Aim of these runs: find the biaxial strain in the (001) plane at which the in-plane stress of InAg (Pm) comes to −0.28 GPa within 0.05 GPa. Method: SevenNet-l3i5, program: SevenNet. I can only run the calculations at -1.6, -0.8, +0.8 and +1.6 %.

The first setting I try is −1.6 %. Result: −0.57 GPa.

The last result is too low, and more stretching needs more tensile stress. I therefore chose −0.8 % as the next setting. Result: −0.28 GPa. That is within the tolerance, so I stop here after two runs.